**Screening crystals that contain nitrogen by effective hole mass**

Question: which of these 13 crystals that contain nitrogen reaches an effective hole mass of 0.763 mₑ, within 0.050 mₑ? We answer it with PBEsol in VASP 6.6.1, one candidate per run.

Here is the band gap for each candidate, taken from earlier calculations.

| candidate | band gap (eV) |
|---|---|
| Al2In3N5 (Cm) | 0.7 |
| Y2Al3In3N8 (R-3m) | 1.4 |
| B4PN3 (P-43m) | 1.5 |
| Si2GeSn3N8 (Cm) | 1.1 |
| AlInC3N6 (R3c) | 2.4 |
| Cs2LiIrC6N6 (Fm-3m) | 5.4 |
| Al7BN8 (P3m1) | 4.0 |
| Sc3InN4 (P2_1/m) | 0.8 |
| Zr3Si3N8 (C2) | 1.5 |
| YSc2InN4 (I-4m2) | 0.7 |
| ScGa2InN4 (R-3m) | 1.3 |
| Al2Ga9InN12 (P31m) | 2.0 |
| ZnAlNO (Pmc2_1) | 1.9 |

We use a trend from earlier results. In crystals that contain nitrogen, a larger band gap usually comes with a larger effective hole mass.

For Sc3InN4, the first candidate, the effective hole mass is 0.550 mₑ. This falls short. We try ScGa2InN4, with a larger band gap of 1.3 eV. It gives 0.703 mₑ. This is too low. So we pick a crystal with a larger band gap: Zr3Si3N8, with 1.5 eV. It gives 1.399 mₑ. The value is above the target. So the next crystal should have a smaller band gap. Y2Al3In3N8 has 1.4 eV, and it gives 0.731 mₑ. This value is close enough to 0.763 mₑ. We have found our crystal.